For Ni2SiGe (Pmc2_1), we vary the biaxial strain in the (010) plane until the strain normal to the plane matches 1.224 % to within 0.100 %, calculated with PET-MAD-S 1.6 in UPET. Runs can be carried out only at -1, -0.5, +0.5 and +1 %, with no intermediate settings.

At +1 %, the initial calculation yields -1.186 %. +0.5 % is chosen next because the value is too low and a crystal that is stretched in a plane usually gets thinner across it. This run gives -0.585 %.

The last two results, joined by a straight line, meet the target at roughly -1.00 %. At -1 %, the nearest setting, the calculation yields 1.177 %. This lies within the tolerance, and the search ends after three runs.